YAl7N8 (P4/mmm): finding the pressure that gives a chosen lattice parameter c

At what pressure does the lattice parameter c of YAl7N8 (P4/mmm) reach 16.345 Å, within 0.004 Å? Calculations with PBEsol in GPAW answer this question. The settings open to calculation are 0, 1.5, 3 and 4.5 GPa.

The first run, at 0 GPa, gives 16.433 Å. At this stage the value is too high. Because pressure usually shortens the lattice parameters, the search moves to 1.5 GPa. The result is 16.404 Å.

The last two runs define a straight line. It meets the target at roughly 4.6 GPa, so the next run is at 4.5 GPa. The value is 16.345 Å. This value is close enough to the target of 16.345 Å. No further run is needed.